**Matching a required entropy at 298 K within crystals of space group R-3m**

The task is to find, among 10 crystals of space group R-3m, one whose entropy at 298 K is 14 J/(K·mol of atoms) within 1 J/(K·mol of atoms). The entropy at 298 K comes from PET-OMAD-S calculations in UPET, run for one candidate at a time. For each candidate, the mean nearest-neighbour distance from earlier calculations is as follows.

| candidate | mean nearest-neighbour distance (Å) |
|---|---|
| LuTlS2 | 2.7955 |
| Al2SbP | 2.6041 |
| KLuS2 | 2.8036 |
| LuZr2B6 | 2.0593 |
| MgHf2B6 | 2.0204 |
| TiTaC2 | 2.1772 |
| Sc2TiB6 | 1.9927 |
| NiCu | 2.4684 |
| YOF | 2.3037 |
| Li3In2 | 2.8231 |

For crystals of space group R-3m, earlier results link a larger mean nearest-neighbour distance to a higher entropy at 298 K in most cases. This is used to pick the next candidate. Starting with YOF, the calculated entropy at 298 K is 21 J/(K·mol of atoms). To bring the value down, the next candidate has a smaller mean nearest-neighbour distance: LuZr2B6 (2.0593 Å). The result is 14 J/(K·mol of atoms). This is close enough to 14 J/(K·mol of atoms), and the search ends here after two runs.